Sought: the biaxial strain in the (10-10) plane that brings the mean nearest-neighbour distance of LaCuO2 (R-3m) to 1.9619 Å, within 0.0010 Å. Each run uses PBEsol in VASP 6.6.1. The choice is limited to -1.6, -0.8, 0, +0.8 and +1.6 %, since calculations are possible at these settings and at no others.

The first run, at 0 %, gives 1.9520 Å. It is known that stretching a crystal usually moves its atoms apart. Because the current value is too low, the next run used +0.8 % and obtained 1.9567 Å. A linear estimate puts the target at roughly +1.69 %, so the next run is at +1.6 %, the closest setting. It gives 1.9615 Å. This is within the tolerance. The search is complete after three runs.